# Finding the pressure at which YH2F (P4/mmm) reaches a wanted band gap

At which pressure does the band gap of YH2F (P4/mmm) reach 3.578 eV, within 0.020 eV? We answer this with HSE06@PBE calculations in GPAW 26.7.0. The geometries used here come from earlier relaxations with PBEsol. Runs can be performed at 0, 1.5, 3 and 6 GPa, but not at any intermediate setting.

Starting at 0 GPa, we obtain 3.761 eV.

Starting from an extreme setting, the first result came out too high. This leaves the settings on one side only, and the next run, with 3 GPa, yields 3.589 eV. This lies within the tolerance, which completes the search.